Zr (hcp): finding the biaxial strain in the (0001) plane that gives the wanted mean nearest-neighbour distance

We calculate the mean nearest-neighbour distance of Zr (hcp) with LDA in CP2K at several values of the biaxial strain in the (0001) plane, and stop when it reaches 3.11 Å within 0.01 Å. At present the workflow accepts just the settings -3.6, -2.4, -1.2 and 0 %.

Our first run uses 0 % and returns 3.13 Å. The current value is too high, and stretching a crystal usually moves its atoms apart. The next run therefore uses -1.2 % and returns 3.11 Å. This falls within the tolerance, which completes the search in two runs.